Goal: find which of 10 films that contain gold has a work function of 4.8 eV, within 0.1 eV. Candidates are calculated one at a time with LDA in SIESTA. For each candidate, the mean nearest-neighbour distance from earlier calculations is listed below.

<table>
<tr><th>candidate</th><th>crystal structure</th><th>film</th><th>mean nearest-neighbour distance (Å)</th></tr>
<tr><td>AuPd(110)</td><td>P4/mmm</td><td>10.0 Å</td><td>2.756</td></tr>
<tr><td>Na11Au4Bi5(110)</td><td>–</td><td>13 Å, Au at the surface</td><td>2.993</td></tr>
<tr><td>Zr2AuIrSn2(11-20)</td><td>R3m</td><td>6.8 Å</td><td>2.672</td></tr>
<tr><td>CuAuSn(100)</td><td>I4/mmm</td><td>4.1 Å</td><td>2.583</td></tr>
<tr><td>Li2AuPt3(11-20)</td><td>–</td><td>8 Å, Au at the surface</td><td>2.557</td></tr>
<tr><td>MnAu2(001)</td><td>I4/mmm</td><td>8.7 Å</td><td>2.707</td></tr>
<tr><td>AuSn(11-20)</td><td>NiAs type</td><td>4.3 Å</td><td>2.738</td></tr>
<tr><td>MgAu(110)</td><td>CsCl type</td><td>4.6 Å</td><td>2.771</td></tr>
<tr><td>CuAuSb2(10-10)</td><td>–</td><td>11 Å, Sb at the surface</td><td>2.672</td></tr>
<tr><td>Cu3Ag2Au3Sb4(10-10)</td><td>–</td><td>11 Å, Ag at the surface</td><td>2.629</td></tr>
</table>

Earlier results show that for films that contain gold the mean nearest-neighbour distance and the work function mostly move in opposite directions: a larger mean nearest-neighbour distance, a smaller work function. The choice follows this rule. We start with CuAuSb2(10-10). Its work function comes out as 4.6 eV. The value falls short, so we choose a smaller mean nearest-neighbour distance. Cu3Ag2Au3Sb4(10-10), with 2.629 Å, gives 4.9 eV. This crystal is therefore the one looked for. Search complete after two runs.